**Search for the strain along [001] under uniaxial stress that gives YTaGe2O8 (I-4m2) a target volume per atom**

At which strain along [001] under uniaxial stress does the volume per atom of YTaGe2O8 (I-4m2) come to 12.363 Å³, within 0.008 Å³? Calculations with CHGNet 0.3.0, run in the chgnet package, are used to answer this. The available settings are limited to 0, +1.5, +3 and +4.5 %.

A first run at 0 % gives 12.301 Å³. So far the result is too low. It is known that stretching a crystal usually gives it more volume. The next setting was therefore +1.5 %, which gave 12.358 Å³. The target of 12.363 Å³ is met within the tolerance. The search is complete after two runs.